# The biaxial strain in the (100) plane that gives Sr2Pd4SbAs2P (P4mm) a chosen volume per atom

At which biaxial strain in the (100) plane does the volume per atom of Sr2Pd4SbAs2P (P4mm) reach 20.679 Å³? A deviation of 0.030 Å³ is allowed. The runs use r2SCAN in VASP 6.6.1. The settings at which a calculation may be performed are restricted to 0, +0.8, +1.6 and +2.4 %.

At 0 %, the first run yields 20.274 Å³.

So far the result was too low. It is known that stretching a crystal usually gives it more volume. That pointed to +0.8 % as the next setting. The run gave 20.476 Å³.

Draw a straight line through the last two results. It meets the target near +1.60 %. The closest setting is +1.6 %, which gives 20.675 Å³.

This is within the tolerance. The search ends here.